What we set out to find was the strain along [010] under uniaxial stress that brought the density of YScN2 (C2/m) to 5.183 g/cm³ within 0.007 g/cm³, using MACE-MPA-0 calculations in MACE. Only the settings -4.5, -3, -1.5 and 0 % are admissible for the calculations.

We started at 0 % and got 5.087 g/cm³.

At this point the value was too low. We knew that stretching a crystal usually lowers its density, so we moved to -1.5 %, which gave 5.135 g/cm³.

A straight line through the last two runs reached the target at about -3.0 %. The nearest setting available was -3 %, and it gave 5.184 g/cm³.

So we had hit the target within the tolerance and stopped.